A search over strain along [111] under uniaxial stress for a target density in BaZrO3 (cubic perovskite)

At which strain along [111] under uniaxial stress does BaZrO3 (cubic perovskite) reach a density of 5.873 g/cm³, within 0.004 g/cm³? We determine this by RPBE calculations with VASP 6.6.1. In this protocol, the allowed settings are fixed to -2, -1, 0 and +1 %. Intermediate settings cannot be run.

We begin with −1 %, which yields 5.932 g/cm³. Known from physics: stretching a crystal usually lowers its density. With the current value too high, the search moves to +1 % and obtains 5.873 g/cm³. The target is reached within the tolerance after two runs, and the search is complete.